The question for AlGa5Sb6 (C222) is at which share of Sb replaced by As its lattice parameter b reaches 17.41 Å, within 0.07 Å. We are answering it with r2SCAN calculations in VASP. The available settings are 0, 33.3, 66.7, 83.3 and 100 %, and nothing in between can be run.

At 83.3 %, the starting point, the result is 17.22 Å. Too low so far. To see which way the value moves, we ran a second point at 33.3 % and got 17.91 Å. Following a straight line through the last two runs, the target should be near 70 %. At 66.7 %, the nearest setting available, we get 17.45 Å. That is within the tolerance, so the search ends here after three runs.

The table below lists every run described above, in the order in which it was done.

| share replaced (%) | b (Å) |
|---|---|
| 83.3 | 17.22 |
| 33.3 | 17.91 |
| 66.7 | 17.45 |